Biaxial strain in the (100) plane needed for a given in-plane stress in BaTiO3 (Amm2)

The aim is to find the biaxial strain in the (100) plane at which BaTiO3 (Amm2) has an in-plane stress of -2.9 GPa, within 0.5 GPa. Method: PBEsol in VASP 6.6.1. Runs are possible only at the following settings: -2, -1, +1 and +2 %.

First run: -2 %, result -4.5 GPa.

The value so far is too low. Since more stretching needs more tensile stress, the next setting is -1 %. It gives -2.0 GPa. No setting meets the target. -2 % and -1 % are neighbours, and the target lies between their results, but neither is within the tolerance. The closest is -1 %, with -2.0 GPa. A straight line between the two results reaches -2.9 GPa at about -1.4 %.